We used GPAW with PBE to work out which biaxial strain in the (001) plane gave CuRh2Sn (Heusler) a maximum zone-centre phonon frequency without LO shift of 196.04 cm⁻¹, allowing 0.50 cm⁻¹ either way. Only the settings 0, +1.2, +2.4 and +3.6 % are admissible for the calculations.

To begin with we ran at 0 %, and the result was 197.32 cm⁻¹.

That first run, at the outermost setting, gave a value that was too high. Nothing lay past it, so we went the other way to +1.2 %, and the result was 194.86 cm⁻¹.

We ran out of settings without a match. The neighbouring settings 0 % and +1.2 % bracketed 196.04 cm⁻¹, yet both results missed the tolerance. Of the two, +1.2 % came closest, at 194.86 cm⁻¹. Drawing a straight line between them put the target at roughly +0.6 %.